## Search over pressure for a chosen density of FeCo (CsCl type)

The question for this entry: at which pressure does the density of FeCo (CsCl type) reach 8.86 g/cm³, within 0.03 g/cm³? We answer it with PBE calculations in VASP. Calculations can be done at 0, 5, 10 and 15 GPa, and at no other setting.

Our first setting is 0 GPa. It gives 8.31 g/cm³. Our last value was too low, and since pressure raises the density, we know where to look next. The run at 5 GPa gives 8.51 g/cm³. A linear estimate from the last two runs points to about 13.8 GPa. We run at the closest available setting, 15 GPa, and get 8.87 g/cm³. That is close enough to 8.86 g/cm³ to count, so the search ends after three runs.

For reference, here are all the runs from this entry, in the order they were done.

| pressure (GPa) | density (g/cm³) |
|---|---|
| 0 | 8.31 |
| 5 | 8.51 |
| 15 | 8.87 |